For GeSnSb4Te8 (single layer), the share of Te replaced by Se is varied until the lattice parameter a is within 0.01 Å of 4.02 Å. All runs use PET-OMAD-S in UPET 0.3.1. Calculations are available only at 0, 25, 50, 75 and 100 %.

The search starts at 0 %, which gives 4.27 Å. After the first run, at a boundary setting, the value exceeded the target. The search continues on the one remaining side with 25 %, which yields 4.21 Å.

The value moved toward the target but did not reach it, so 75 % is tried next. It gives 4.09 Å. The previous step was too small. Going further, to 100 %, gives 4.02 Å. This is within the tolerance, and the search ends.